At which strain along [100] under uniaxial stress does the volume per atom of HfTaC2 (P2/m) reach 12.307 Å³, to within 0.010 Å³? We answer this with vdW-DF calculations in SIESTA. We can run the calculations at 0, +1.2, +2.4 and +3.6 %, and at no other settings.

We start at 0 % and obtain 12.143 Å³. The value so far is too low. Since stretching a crystal usually gives it more volume, the next run uses +2.4 %, which gives 12.310 Å³. That is within the tolerance, which ends the search after two runs.